For CoPdPt2Si4 (Pm), we search for the biaxial strain in the (100) plane at which the density equals 9.41 g/cm³ within 0.02 g/cm³. All runs use PBE in CP2K. The set of possible settings consists of -2, -1, 0, +1 and +2 % and nothing in between.

The first run, at -1 %, gives 9.76 g/cm³. We know that stretching a crystal usually lowers its density. With the current value too high, this points to 0 %, which yields 9.66 g/cm³. The linear estimate from the last two runs points to about +2.5 %. We run at +2 %, the closest available setting, and obtain 9.42 g/cm³. With this run the target 9.41 g/cm³ is met within the tolerance. The search is complete after three runs.